Calculations with PBE in VASP 6.6.1 are used to find the biaxial strain in the (0001) plane at which Cd5Te2Se2S (R3m) has a mean nearest-neighbour distance of 2.651 Å, within 0.002 Å. The set of permitted settings is limited to -4.5, -3, -1.5 and 0 %.

The search starts at 0 %, where the result is 2.685 Å.

It is known that stretching a crystal usually moves its atoms apart. As the value so far is too high, −3 % is the appropriate next setting. It yields 2.664 Å.

Drawing a straight line through the last two results puts the target near −4.9 %. The next run uses −4.5 % and gives 2.651 Å.

The result matches the target 2.651 Å within the tolerance, so no further runs are needed.